At what biaxial strain in the (10-10) plane does the density of Co3Cu5Ru2 (P-6m2) reach 9.74 g/cm³, within 0.02 g/cm³? Calculations with PET-OMat-S in UPET 0.3.1 answer this. No setting other than -1, 0, +1 and +2 % is open for a run.

The first run, at +2 %, gives 9.38 g/cm³.

The last result was too low. The choice of the next setting follows from the fact that stretching a crystal usually lowers its density. That setting is +1 %. It yields 9.50 g/cm³.

The next setting comes from a straight line through the last two runs, which gives about -1.0 %. The nearest available choice is -1 %. The run there gives 9.74 g/cm³.

The search ends here, after three runs. The result is within the tolerance.